The question is which of 15 crystals of space group I-42m has a volume per atom of 8.786 Å³, within 0.700 Å³. I calculate the volume per atom for one candidate at a time with r2SCAN in VASP.

For every candidate I already have the mean atomic mass:

```
candidate,mean atomic mass (u)
InAgSi2O6,37.5
LaAl2BiO6,49.8
AlGaIn2Te4,104.6
MnCu2SnSe4,77.1
Al4SbAsP2,45.8
InAgSn2O6,55.6
LuScIn2O6,54.6
YTi2AgO6,38.9
Zr3HfO8,48.3
Re3P,147.4
KNb2BiO6,53.0
GaInAg2S4,66.1
HfTi3O8,37.5
Zn2InAgSe4,83.7
MnCu2GeTe4,95.6
```

Guide for the search: among crystals of space group I-42m, earlier results show that a higher mean atomic mass mostly comes with a larger volume per atom.

Run 1: LaAl2BiO6, with a volume per atom of 10.798 Å³. Too high. The next candidate has a lower mean atomic mass: YTi2AgO6 (38.9 u). The result is 11.217 Å³. With YTi2AgO6, the value moved away from the target. This shows that the mean atomic mass is not the only thing that counts. I continue. Since the result exceeds the target, I choose InAgSi2O6, with a lower mean atomic mass of 37.5 u. It yields 9.171 Å³. That matches the target of 8.786 Å³ within the tolerance, and I stop after three runs.